In this exercise we look for the share of P replaced by C at which MoP (WC type) has a Poisson's ratio of 0.2490, within 0.0060. The calculations are done with PET-OMAD-S in UPET. Only the settings 0, 33.3, 66.7 and 100 % are open to calculation, so the search proceeds over this list alone.

At 66.7 %, the starting point, the result is 0.2610. Because the value is too high and one point fixes no direction, we take a second point at 0 %, where we find 0.2810.

That step made things worse, so the next setting, 100 %, lies on the other side. It gives 0.2309. The target of 0.2490 falls between the results for 66.7 % and 100 %, two neighbouring settings, and neither of these results lies within the tolerance. The nearer is 66.7 %, at 0.2610. If the result changed linearly between the two settings, the target would be reached at about 80 %.

For reference, every run from this exercise is collected in the following table in the order it was carried out.

| share replaced (%) | Poisson's ratio |
|---|---|
| 66.7 | 0.2610 |
| 0 | 0.2810 |
| 100 | 0.2309 |